The density of NbRu6Mo (P4/mmm) depends on the biaxial strain in the (001) plane. Target: 11.42 g/cm³, tolerance 0.02 g/cm³. Each run is a PBE calculation in GPAW. We can run at 0, +1, +2 and +3 % and at no other setting.

At +2 %, the first calculation gives 11.20 g/cm³. The last result was too low. The next step follows because stretching a crystal usually lowers its density. It is 0 %, which gives 11.41 g/cm³. This falls within the tolerance, and the search is done.